Adjustment of strain along [100] under uniaxial stress for a prescribed density of Ti2N (rutile)

Sought: the strain along [100] under uniaxial stress that gives Ti2N (rutile) a density of 5.196 g/cm³, within 0.005 g/cm³. All runs were made with LDA in SIESTA. No settings other than -3, -1.5, 0, +1.5 and +3 % were considered in the calculations.

The search is started at 0 %, where 5.142 g/cm³ is obtained.

The next run used -1.5 %, which gave 5.167 g/cm³. This setting was chosen on the side indicated by physics, since stretching a crystal usually lowers its density and the preceding value was too low.

The target is estimated at about -3.2 % by a straight line through the two latest runs. The nearest setting that can be used is -3 %, and it gives 5.196 g/cm³.

The deviation from the target is within the tolerance. The search was therefore closed.